Selection of a crystal with a chosen substitution energy from silver-doped crystals

The goal is a crystal with a substitution energy of 11.01 eV, within 0.40 eV, from among 10 silver-doped crystals. Each candidate is computed separately using PBEsol in VASP.

Earlier calculations give the distance to the site's neighbours for every candidate. The values are as follows.

| candidate | crystal structure | defect | mean distance to neighbours (Å) |
|---|---|---|---|
| Mg5Zn | P2/m | Ag-doped, cell of 24 atoms | 3.0118 |
| TiSiO4 | P321 | Ag-doped, cell of 36 atoms | 2.0164 |
| ZnCd3Se2S2 | P3m1 | Ag-doped, cell of 32 atoms | 2.5539 |
| MgCuO2 | P2_1/m | Ag-doped, cell of 32 atoms | 2.3602 |
| SiGeO4 | C222_1 | Ag-doped, cell of 24 atoms | 1.9501 |
| Li2CdAu | Heusler | Ag-doped, cell of 32 atoms | 2.6518 |
| InPd | CsCl type | Ag-doped, cell of 32 atoms | 2.8694 |
| CdSnP2 | R3m | Ag-doped, cell of 28 atoms | 2.4142 |
| NaZnSb | P4/nmm | Ag-doped, cell of 24 atoms | 2.8206 |
| MgCdSn2P4 | I-4 | Ag-doped, cell of 32 atoms | 2.4641 |

For silver-doped crystals, earlier results indicate that the substitution energy is mostly lower where the distance to the site's neighbours is larger. This serves as a guide.

Ag-doped MgCdSn2P4 is calculated first and gives a substitution energy of 1.13 eV. A value below the target calls for a smaller distance to the site's neighbours. The choice is Ag-doped SiGeO4, whose distance to the site's neighbours is 1.9501 Å, and its result is 10.90 eV. The target was 11.01 eV. This crystal meets it within the tolerance, so the search stops here.